The task was to find the share of Se replaced by S at which the volume per atom of CdSe (zinc blende) reached 27.6 Å³, within 0.2 Å³. This was determined with PET-OMAD-S calculations in UPET 0.3.1. The available runs covered 0, 25, 50, 75 and 100 %, and nothing in between or beyond.

The first run, at 100 %, gave 24.7 Å³.

The search started from an end setting, where the value was found to be too low. This left settings on one side only. 75 % followed and yielded 25.5 Å³.

By linear estimate from the two latest runs, the target lay near 9 %. The next run used 0 % and gave 28.1 Å³.

A straight-line estimate through the last two results gave roughly 14 %. Rounded to the nearest available setting, 25 %, this yielded 27.3 Å³.

No setting met the tolerance. The target of 27.6 Å³ lay between the results for the neighbouring settings 0 % and 25 %, but neither result was close enough. The closest was 25 %, with 27.3 Å³. Linear interpolation between the two put the target at about 16 %.